# Setting the share of Li replaced by Na for a target Young's modulus in LiCuCl2 (P3m1)

The task is to find the share of Li replaced by Na at which LiCuCl2 (P3m1) has a Young's modulus of 23.1 GPa, within 0.9 GPa. Calculations with PBE, run in the unnamed plane-wave code, provide the answer. The available runs cover 0, 33.3, 66.7 and 100 % and nothing in between.

The first run, at 0 %, gives 27.2 GPa. An extreme setting was tried first, and the result was too high. The settings on the far side of it do not exist, so the search turns to 33.3 %. This run gives 22.9 GPa.

The value meets the target of 23.1 GPa within the tolerance. The search is complete after two runs. To hit 23.1 GPa exactly, interpolation between the runs suggests a setting of about 31.8 %.